Using GPAW at the r2SCAN level, we calculate the effective electron mass of 12 crystals that contain scandium one at a time until a value of 0.57 mₑ, within 0.03 mₑ, is found. For each candidate, the band gap is already available from earlier calculations and is reported below.

| candidate | structure | band gap (eV) |
|---|---|---|
| ScAl2GaN4 | P-42m | 3.5 |
| Sc3AlIn3N7 | Cm | 1.7 |
| ScTaNbAlO8 | Cm | 3.8 |
| YSc2InN4 | P2/m | 1.2 |
| ScAgTeS | I2_12_12_1 | 1.4 |
| Sc2AlIn2N5 | C2/m | 2.0 |
| Ba2ScNbO6 | P4/mmm | 0.9 |
| YScAl2N4 | Cm | 1.5 |
| YScInN3 | Pm | 1.6 |
| NaScO2 | R-3m | 4.6 |
| ScNbO4 | Cmmm | 2.6 |
| ScAlP2 | P3m1 | 2.0 |

Previous results for crystals that contain scandium reveal a positive correlation: those with a larger band gap mostly exhibit a larger effective electron mass. This informs the order of evaluation.

The initial calculation, for Ba2ScNbO6, returns an effective electron mass of 0.48 mₑ. As this falls short of the target, a crystal with a larger band gap is chosen next: YSc2InN4, with 1.2 eV, which gives 0.33 mₑ. YSc2InN4 does not follow the expected trend, as its result lies further from the target. Evidently the band gap is not decisive on its own, and further candidates are calculated. Since the result lies below the target, the next candidate should have a larger band gap. The choice is Sc2AlIn2N5 (2.0 eV), giving 0.55 mₑ. The result agrees with 0.57 mₑ within the tolerance, so this crystal is the one sought.